## Finding the strain along [100] under uniaxial stress at which CrMoBiSb3 (Pm) reaches a set uniaxial stress

The task is to find the strain along [100] under uniaxial stress at which CrMoBiSb3 (Pm) has a uniaxial stress of 2.196 GPa, within 0.200 GPa. The runs use PBEsol in VASP. Only the following settings are available: -2.4, -1.2, +1.2 and +2.4 %.

The first run, at -1.2 %, gives -1.121 GPa.

Next step: +2.4 %, chosen because the value is too low and more stretching needs more tensile stress. This run gives 2.263 GPa.

That result is close enough to the target of 2.196 GPa, and the search stops after two runs.

Exactly 2.196 GPa would lie near +2.33 %, interpolated between the runs.